**Which biaxial strain in the (0001) plane gives TaCrSe2S2 (P3m1) the wanted density of states near the Fermi level**

I looked for the biaxial strain in the (0001) plane at which the density of states near the Fermi level of TaCrSe2S2 (P3m1) comes to 0.479 states/eV per atom, within 0.002 states/eV per atom, using rev-vdW-DF2 in Quantum ESPRESSO. Runs are possible only at -1.5, -0.75, 0, +0.75 and +1.5 %.

Run one, at 0 %: 0.505 states/eV per atom. This is above the target, and the direction is not yet known. A second run at +1.5 % gives 0.568 states/eV per atom.

The linear estimate from the last two runs is about −0.62 %. The closest setting available is −0.75 %, giving 0.485 states/eV per atom. The value moved toward the target but did not reach it. At −1.5 %, further along, it is 0.480 states/eV per atom. That is close enough to 0.479 states/eV per atom, so no further runs are needed.

The runs above, in the order they were done:

| strain (%) | DOS within 0.2 eV of the Fermi level (states/eV per atom) |
|---|---|
| 0 | 0.505 |
| 1.5 | 0.568 |
| −0.75 | 0.485 |
| −1.5 | 0.480 |